Transverse strain of NiRuWMo (Pmm2) as a function of strain along [010] under uniaxial stress

Target: a transverse strain of 0.217 % ± 0.050 % for NiRuWMo (Pmm2). Parameter varied: strain along [010] under uniaxial stress. Method: AM05, SIESTA 5.4.2. The available settings are limited to -1.6, -0.8, +0.8 and +1.6 %, and each run uses one of these.

At -1.6 % the first result is 0.497 %.

The current result is too high. It is known that a crystal that is stretched in one direction usually shrinks across it, so the search moves to -0.8 %, where the value is 0.243 %.

That lies within the tolerance, and no further runs are needed.